Calculations with PBE in SIESTA 5.4.2 are used to find the thickness of a film with (0001) faces at which the electron affinity of AlGaO3 (R-3) equals 2.849 eV to within 0.010 eV. Relaxation of the structures had been done separately with PBEsol. Calculations are restricted to the settings 4.4, 8.8, 13.3 and 17.7 Å.

The initial calculation is made at 4.4 Å and returns 2.988 eV. Setting 8.8 Å was chosen next. The first run, at the end of the available range, had given a value above the target, which leaves only settings on one side. The run with 8.8 Å gives 2.849 eV. That meets the target of 2.849 eV within the set tolerance, so no further runs are needed.